We look for the share of B replaced by Al at which the shear modulus of BAs (zinc blende) reaches 49 GPa, within 4 GPa, and answer this with PET-OMat-S calculations in UPET 0.3.1. At present the workflow accepts just the settings 0, 25, 50, 75 and 100 %.

We begin with a run at 25 %, which gives 75 GPa.

Since the value is too high and one point gives no direction, we make a second run at 0 %. It yields 119 GPa.

A linear estimate from the last two runs puts the target near 40 %. We run the nearest available setting, 50 %, and get 60 GPa.

We keep the direction and extend the step to 75 %. The result is 49 GPa.

The result matches 49 GPa within the tolerance, and the search stops after four runs.

The next table summarizes all runs described above, in the order in which we carried them out.

```
share replaced (%)  shear modulus (GPa)
25                                   75
0                                   119
50                                   60
75                                   49
```